In search of the right strain along [11-20] under uniaxial stress: the volume per atom of Ce2NiSi3 (P-6m2)

At which strain along [11-20] under uniaxial stress does the volume per atom of Ce2NiSi3 (P-6m2) come to 18.69 Å³, within 0.01 Å³? I tried to answer this with PBEsol calculations in VASP 6.6.1. Only the following settings could be computed: -1.5, 0, +1.5 and +3 %.

The first calculation, at 0 %, comes out at 18.49 Å³. So far the value was too low. It is well established that stretching a crystal usually gives it more volume, so the next setting to try was +3 %, and it gave 18.69 Å³. At +3 %, the result of 18.69 Å³ is close enough to 18.69 Å³. It took two runs.